This section finds, by PBE+U+SOC calculations in the unnamed plane-wave code, the pressure at which the volume per atom of CaLaTi2O6 (Fm-3m) comes within 0.020 Å³ of 12.049 Å³. Calculations are available only at 0, 1.5, 3, 4.5 and 6 GPa.

Run 1: 4.5 GPa, result 11.847 Å³. The result is too low. The next setting, 1.5 GPa, was taken on the side indicated by the fact that pressure lowers the volume per atom. It gave 12.036 Å³. This meets the target within the tolerance. No further runs were made.